Searching crystals of space group Immm that contain nitrogen for one with the wanted transverse speed of sound

Among 10 crystals of space group Immm that contain nitrogen, the aim was to find one whose transverse speed of sound is 3.98 km/s, give or take 0.09 km/s. Each candidate was calculated in turn with PBEsol, using VASP 6.6.1.

Here are the candidates with their mean atomic mass, which we already know:

```
candidate  mean atomic mass (u)
Sc3Al2N5                   25.9
ScTi2N3                    30.5
Sc4InN5                    36.5
Y2ScN3                     44.1
Zr2Hf3N5                   78.8
Ga2InN3                    49.4
Sc2AlN3                    26.5
Y2AlN3                     41.1
Hf3BN2                     95.7
ScIn2N3                    52.8
```

For crystals of space group Immm that contain nitrogen, previous results suggest that where the mean atomic mass is higher, the transverse speed of sound is mostly lower. I let that guide the search.

The search began with Sc3Al2N5, giving 6.16 km/s. Being above the target, this pointed towards a higher mean atomic mass, so I took Zr2Hf3N5 next, with a mean atomic mass of 78.8 u, and got 3.82 km/s. The value falls short, which calls for a lower mean atomic mass. Ga2InN3, with 49.4 u, gave 3.93 km/s. So the answer is Ga2InN3, at 3.93 km/s, found in three runs.